I wanted to find the biaxial strain in the (0001) plane at which the in-plane stress of SiC (R3m) reaches -16.38 GPa, within 1.00 GPa, using PBEsol calculations in VASP 6.6.1. The available settings are limited to -2.4, -1.2, +1.2 and +2.4 %, and I have no runs at any other value.

At +1.2 %, the first result was 6.82 GPa. The last value was too high. Because more stretching needs more tensile stress, I chose -1.2 % for the next run, and it gave -7.53 GPa. The linear estimate from the two latest runs is -2.7 %. Taking the nearest setting, -2.4 %, I obtained -15.81 GPa. The result lies within the tolerance of the target, so no further runs are needed.

Below I list the complete set of runs described so far, ordered as they were made.

| strain (%) | in-plane stress (GPa) |
|---|---|
| 1.2 | 6.82 |
| -1.2 | -7.53 |
| -2.4 | -15.81 |